This section searches 10 crystals that contain germanium for an effective hole mass of 1.6 mₑ, with a tolerance of 0.1 mₑ. Each candidate is calculated in turn with WC using GPAW. All calculations start from structures relaxed beforehand with PBE.

The table below lists the band gap of every candidate, taken from earlier calculations.

| candidate | structure | band gap (eV) |
|---|---|---|
| ZrSi2GeO8 | P2/m | 1.4 |
| ZnGeCl6 | R-3 | 1.3 |
| SiGeO4 | C222_1 | 4.2 |
| MgZnSiGeO6 | R3 | 3.3 |
| Ge2SnO6 | C2 | 2.5 |
| MgGeO3 | C2/m | 2.5 |
| Ge3TeSeS | P3m1 | 0.4 |
| HfSi2GeO8 | P2/m | 1.8 |
| Mg2SiGeO6 | R3 | 4.3 |
| HfAl2GeO6 | P4/mmm | 2.0 |

For crystals that contain germanium, earlier results indicate that the band gap and the effective hole mass mostly rise together: a larger band gap tends to accompany a larger effective hole mass. The choice of candidates follows this. The first candidate is Ge3TeSeS, with an effective hole mass of 0.3 mₑ. The result lies below the target. The search therefore moves to Ge2SnO6, whose band gap is larger at 2.5 eV, and obtains 2.0 mₑ. From a linear estimate, the target corresponds to a band gap of about 2.0 eV. The search continues with HfAl2GeO6, whose band gap of 2.0 eV is nearest, and obtains 2.2 mₑ. The value for HfAl2GeO6 departs from the expected trend and moves away from the target. This shows that the band gap is not the sole influence. The search continues. To bring the value down, the next candidate is ZrSi2GeO8, with a smaller band gap of 1.4 eV. Its result is 1.6 mₑ. With this result the search for a crystal matching 1.6 mₑ is complete.